The question here is at which biaxial strain in the (10-10) plane the in-plane stress of AlGa3SbAs3 (P3m1) reaches −1.4 GPa, within 0.2 GPa, and calculations with GFN1-xTB in tblite are used to answer it. The calculations, however, can be carried out only at the settings -2.4, -1.2, +1.2 and +2.4 %, and the answer must therefore be sought among these values.

Starting at +1.2 %, one obtains 1.3 GPa. It is known that more stretching needs more tensile stress. With the current value too high, this fixes the side on which the search must continue, and the run with −1.2 % returned −1.3 GPa. This meets the target −1.4 GPa within the tolerance, which concludes the search after two runs.